At which share of Ta replaced by W does the lattice parameter b of Ta3NbC3 (R3m) reach 3.1277 Å, within 0.0040 Å? Calculations with PBE in SIESTA answer this. Results can be obtained at 0, 16.7, 66.7, 83.3 and 100 % only.

The first run is at 100 % and gives 3.0401 Å.
The first run used an end setting. Its result is too low. So the remaining candidates all lie on one side. The run at 66.7 % comes next. It yields 3.0896 Å.
Joined by a straight line, the last two runs reach the target at about 41 %. So the next run is at 16.7 %, the nearest setting available. It gives 3.1249 Å.
The run at 16.7 % gives 3.1249 Å, which meets the target. The search took three runs.